**Finding the pressure at which ZnSnO2 (P4mm) reaches a target volume per atom**

For ZnSnO2 (P4mm), we look for the pressure that brings the volume per atom to 15.5 Å³, within 0.1 Å³. The runs are done with LDA in VASP. Runs can only be done at 0, 1, 2 and 4 GPa. Nothing in between is available.

We start at 0 GPa and obtain 16.1 Å³. We know that pressure lowers the volume per atom. With the value so far too high, the next setting to try is 2 GPa. It gives 14.9 Å³. A straight line through the two latest runs crosses the target at about 1.0 GPa. The run at 1 GPa, nearest to this, gives 15.4 Å³. That is close enough to the target of 15.5 Å³, so the search stops here after three runs.